Finding the share of Sn replaced by Ge that gives MgSn3O4 (Amm2) a desired volume per atom

This section seeks the share of Sn replaced by Ge at which MgSn3O4 (Amm2) attains a volume per atom of 15.84 Å³, to within 0.30 Å³, using rVV10 as implemented in the unnamed plane-wave code. Calculations are available only at 0, 33.3, 66.7 and 100 %, so the answer can be given only in terms of these settings.

The first setting tried is 0 %, which gives 18.48 Å³. With the first run at one end of the range producing a value that was too high, only settings lying on one side were left to examine. Of these, 66.7 % came next, and the result was 16.61 Å³. A straight line through the last two runs reaches the target at about 94 %. The nearest available setting is 100 %, which gives 15.21 Å³. Since the target of 15.84 Å³ falls between the results at 66.7 % and 100 %, two adjacent settings, and neither is within the tolerance, the search concludes without a match. The nearer of the two is 100 %, which gave 15.21 Å³, and a linear interpolation suggests that the target would be reached near 85 %.